# Memo: which of the crystals of space group C2/m meets the wanted maximum zone-centre phonon frequency without LO shift

I want to find which of the 12 crystals of space group C2/m reaches a maximum zone-centre phonon frequency without LO shift of 696 cm⁻¹, within 20 cm⁻¹. To answer this I calculate one candidate at a time with MACE-MPA-0 in MACE. The table below lists the mean nearest-neighbour distance of each candidate from earlier calculations.

| candidate | mean nearest-neighbour distance (Å) |
|---|---|
| ScAl6GaN8 | 2.0273 |
| HfRuPb2O6 | 2.1450 |
| Sr4ScNbSe8 | 2.7346 |
| ZrHfN2 | 2.2611 |
| La2AlRuO6 | 2.0301 |
| Sr2HfRuO6 | 2.1321 |
| Mg2GeSn2O8 | 1.9826 |
| Ta2Nb5C7 | 2.2294 |
| TaAl6W | 2.6313 |
| Ni5Si3Ge2 | 2.3429 |
| NiCu2Pt | 2.5640 |
| W3Mo4 | 2.7362 |

Earlier results for crystals of space group C2/m show that those with a larger mean nearest-neighbour distance mostly have a lower maximum zone-centre phonon frequency without LO shift. This relation guides the choice among the candidates.

1. The first candidate is ZrHfN2, with a maximum zone-centre phonon frequency without LO shift of 477 cm⁻¹.
2. The value lies below the target, which points to a smaller mean nearest-neighbour distance. The next candidate is Mg2GeSn2O8, with 1.9826 Å, and it yields 692 cm⁻¹.

This crystal meets the criterion, so I stopped after two runs.